The question is at which biaxial strain in the (001) plane the band gap of VGaS4 (Cmcm) reaches 0.268 eV, within 0.010 eV. Calculations with PBEsol in Quantum ESPRESSO 7.5 answer it. Calculations can be performed at -1.6, -0.8, 0, +0.8 and +1.6 % and at no other setting.

A first run at 0 % gives 0.398 eV. The result lies above the target. The direction of change is not yet known. A second run follows at −0.8 %. It gives 0.336 eV. By a straight line through the last two points, the target lies near −1.68 %. −1.6 % is the nearest setting available. It yields 0.268 eV. This matches the target of 0.268 eV closely enough. The search ends.